Calculations with PBEsol in Quantum ESPRESSO are used to search 11 crystals of space group C2. The target is a formation energy of -1.301 eV/atom, with a tolerance of 0.090 eV/atom. One candidate is calculated at a time. Each candidate is listed with its mean atomic mass, which is known beforehand.

| candidate | mean atomic mass (u) |
|---|---|
| Y2ScAl2GaN6 | 35.9 |
| CsRbGeI3Br3 | 101.3 |
| Ti3GeO8 | 28.7 |
| Al2GaIn5S8 | 59.6 |
| AlGa2InP4 | 50.6 |
| AlB2BiO6 | 35.4 |
| Nb2ZnCdS7 | 53.5 |
| Al2Ga4SbAs4P | 65.4 |
| In4N3F3 | 55.8 |
| Si6GeSnO16 | 25.7 |
| In2Cu2TeS3 | 72.6 |

For crystals of space group C2, earlier results indicate that the mean atomic mass and the formation energy tend to rise together. This informs which candidate to try.

1. First, Si6GeSnO16 is calculated. Its formation energy is -2.525 eV/atom.
2. Too low. We move to a higher mean atomic mass and select In4N3F3, with 55.8 u. There the value is -0.926 eV/atom.
3. The last two results define a straight line. It reaches the target at a mean atomic mass of about 48.7 u. Among those left, AlGa2InP4 is closest, at 50.6 u, and gives -0.388 eV/atom.
4. The result for AlGa2InP4 moved away from the target, against the rule of thumb. The mean atomic mass is not all that counts. The search continues. Since the result lies above the target, a crystal with a lower mean atomic mass is taken next: Ti3GeO8, at 28.7 u, which gives -2.692 eV/atom.
5. On a linear estimate, the target corresponds to a mean atomic mass of about 41.9 u. The nearest remaining candidate is Y2ScAl2GaN6, with a mean atomic mass of 35.9 u. It yields -1.263 eV/atom.

With -1.263 eV/atom for Y2ScAl2GaN6, the target is met. The search is finished after five runs.